## Finding a crystal of chosen density among crystals of space group R3m

Target: a density of 5.14 g/cm³, within 0.08 g/cm³, among 11 crystals of space group R3m. Each candidate is calculated in turn using rVV10 in the unnamed code.

Known values of mean atomic mass for all candidates are as follows.

\begin{tabular}{lr}
\hline
candidate & mean atomic mass (u) \\
\hline
GeSb2S4 & 63 \\
ScGeSbTe4 & 107 \\
GeBiSbS4 & 76 \\
InGeSbS4 & 62 \\
CrO2 & 28 \\
WSeS & 98 \\
AlInTe2Se & 95 \\
In2GeTe2S2 & 89 \\
MgSiTe3 & 87 \\
GaBSbN & 54 \\
GePbSe2 & 109 \\
\hline
\end{tabular}

For crystals of space group R3m, earlier data link a higher mean atomic mass to a higher density in most cases, and this steers the selection. First comes CrO2. Its density is 4.76 g/cm³. As the value is below the target, InGeSbS4 is chosen next for its higher mean atomic mass of 62 u. It yields 4.41 g/cm³. Against the rule of thumb, InGeSbS4 lands further from the target. The mean atomic mass alone does not decide the outcome, and the search goes on. As the value is below the target, MgSiTe3 is chosen next for its higher mean atomic mass of 87 u. It yields 5.08 g/cm³. That matches the target of 5.14 g/cm³ within the tolerance, so this is the crystal looked for, found after three runs.